The search determines the strain along [100] under uniaxial stress at which the transverse strain of TaAlS4 (Cmmm) reaches 0.159 % to within 0.030 %, using PBEsol calculations in GPAW. The runs are restricted to -2, -1, +1 and +2 %.

At +1 % the result is -0.139 %. It is known that a crystal that is stretched in one direction usually shrinks across it. As the value obtained so far is too low, -1 % is chosen next and yields 0.148 %. This meets the target within the tolerance and concludes the search.